# The band gap of crystals of space group Cm: locating a chosen value

One at a time, 10 crystals of space group Cm are calculated with PBE in CP2K until one shows a band gap of 1.15 eV, within 0.10 eV.

The formation energy of each candidate is known from earlier calculations and is listed below.

```
candidate,formation energy (eV/atom)
AlIn3P2N2,-0.1728
MgCd2Te2Se,-0.7099
Ga2AsP,-0.3889
Ge2BiSbSe5,-0.2381
Hf2TiPb3O9,-2.5124
Hg4Te3Se,-0.1608
MnZn5Te4Se2,-0.5939
NaLaZr2O6,-3.1496
In5BP3N3,0.2157
Cd3HgTe3Se,-0.4010
```

Earlier results for crystals of space group Cm show that those with a higher formation energy mostly have a smaller band gap, which guides the choice among these candidates.

For NaLaZr2O6, the first candidate, the result is 3.44 eV. Next, because the value is too high, comes MgCd2Te2Se, whose formation energy of −0.7099 eV/atom is higher. Its result is 0.82 eV. Next, because the value is too low, comes Hf2TiPb3O9, whose formation energy of −2.5124 eV/atom is lower. Its result is 2.70 eV. The search ends here without a suitable crystal. Its guiding rule, applied to the results obtained so far, points to a formation energy between −2.5124 eV/atom and −0.7099 eV/atom, yet no remaining candidate lies in this interval. Closest was MgCd2Te2Se, with 0.82 eV.